Finding the share of S replaced by Se that gives HfSnS4 (Pc) a chosen formation energy

The task: find the share of S replaced by Se at which the formation energy of HfSnS4 (Pc) comes to -0.871 eV/atom, within 0.009 eV/atom. The runs use PBEsol in VASP. Each run must use one of the listed settings. These are 0, 12.5, 50, 75 and 100 %.

The search begins at 50 %, with a result of -0.797 eV/atom. Above target. To learn which way to move, a second run is made at 75 %. It gives -0.756 eV/atom. A straight line through the last two runs reaches the target near 5 %. The closest available setting is 0 %. It gives -0.904 eV/atom. By a straight line through the last two points, the target lies at about 17 %. The run at 12.5 %, the nearest setting, gives -0.872 eV/atom. This is within the tolerance. The search ends.